Tuning the density of MgZnO2 (R3m) by biaxial strain in the (0001) plane

The target is a density of 4.191 g/cm³ for MgZnO2 (R3m), with a tolerance of 0.009 g/cm³. The setting varied is the biaxial strain in the (0001) plane. Each run uses rigid-ion Morse in LAMMPS. The set of possible settings was limited to -1.2, 0, +1.2 and +2.4 %.

The starting point is 0 %. It gives 4.252 g/cm³. The result so far is too high. It is known that stretching a crystal usually lowers its density. The next run therefore uses +1.2 %. It gives 4.194 g/cm³. This value meets the target of 4.191 g/cm³ within the tolerance. The search is complete.